Runs with PBE in VASP search for the biaxial strain in the (100) plane that brings the volume per atom of Zr4HfO10 (I4/m) to 11.331 Å³, within 0.010 Å³. The available settings are 0, +0.5, +1 and +1.5 %, and nothing in between can be run.

Starting at 0 % yields 11.112 Å³. So far the result is too low, and stretching a crystal usually gives it more volume. That points to +0.5 %, which gives 11.186 Å³. From the last two runs, a linear estimate gives roughly +1.48 %. +1.5 % is the nearest setting on offer, and it yields 11.334 Å³. That is within the tolerance of the target, so the search ends.

Every run mentioned so far is collected in the following table, first to last.

| strain (%) | volume per atom (Å³) |
|---|---|
| 0 | 11.112 |
| 0.5 | 11.186 |
| 1.5 | 11.334 |